**Looking through crystals of two elements for the required band gap**

The task is to find, among 10 crystals of two elements, a crystal whose band gap is 5.67 eV to within 0.20 eV. Each candidate is calculated separately using the unnamed code with r2SCANh. The starting point was a set of structures relaxed earlier with rVV10.

The following table lists the known mean atomic mass for each candidate.

| candidate | structure | mean atomic mass (u) |
|---|---|---|
| WTe2 | P6_3/mmc | 146.3 |
| BN | P-6m2 | 12.4 |
| MoO3 | Pnma | 36.0 |
| WS2 | P6_3/mmc | 82.7 |
| MoO3 | P2_1/m | 36.0 |
| WSe2 | P6_3/mmc | 113.9 |
| BN | Fmm2 | 12.4 |
| MoO3 | P2_1/c | 36.0 |
| BN | wurtzite | 12.4 |
| BN | rock salt | 12.4 |

I used a trend from earlier results for crystals of two elements. Those with a higher mean atomic mass mostly have a smaller band gap.

The first calculation, for WSe2, gives 1.51 eV. The value is too low. So the next pick is BN (P-6m2), whose mean atomic mass is lower, at 12.4 u. It gives 5.61 eV. With this result, I have found the crystal I was looking for, after two runs.